Ni3PtSi2Ge2 (Pm): finding the strain along [010] under uniaxial stress that gives a chosen uniaxial stress

The task is to find the strain along [010] under uniaxial stress that gives Ni3PtSi2Ge2 (Pm) a uniaxial stress of 0.54 GPa, to within 0.10 GPa. The uniaxial stress is calculated with PBEsol in the unnamed code. Only the settings -1, -0.5, +0.5 and +1 % can be computed.

The first run, at −1 %, gives −1.21 GPa. At this stage the value is too low. Because more stretching needs more tensile stress, the search moves to −0.5 %. The result is −0.60 GPa.

By a linear estimate, the target lies at about +0.43 %. The closest setting we can use is +0.5 %, which gives 0.56 GPa. This lies within the tolerance. The search ends here.